Using RPBE in GPAW, the band gap was computed candidate by candidate to find, among 10 crystals that contain tin, one at 3.07 eV within 0.09 eV. The crystal structures had been relaxed with PBE before these calculations.

The mean atomic mass, already known for every candidate, is listed in the following table.

```
candidate	structure	mean atomic mass (u)
SiGeSn2	R3m	84.5
AuPdSn8	C222	125.3
BaSrCaMgSn2O8	P3m1	46.8
SrAl2SnO6	R32	35.6
CuAu2Pd3Sn6	P-3m1	124.1
Mg4SiSnO8	F-43m	26.6
Ca2Sn3Pb3	P-4m2	132.2
GeSnO3	Amm2	47.9
Sn3N4	P6_3/m	58.9
Si2Sn	C2/m	58.3
```

Candidates were chosen according to earlier findings for crystals that contain tin, in which a higher mean atomic mass mostly accompanied a smaller band gap. We began with AuPdSn8, which gave 0.00 eV. As the result was too low, Mg4SiSnO8 followed, with a lower mean atomic mass of 26.6 u. It gave 3.10 eV. This crystal was therefore identified as the one sought, and the search ended after two runs.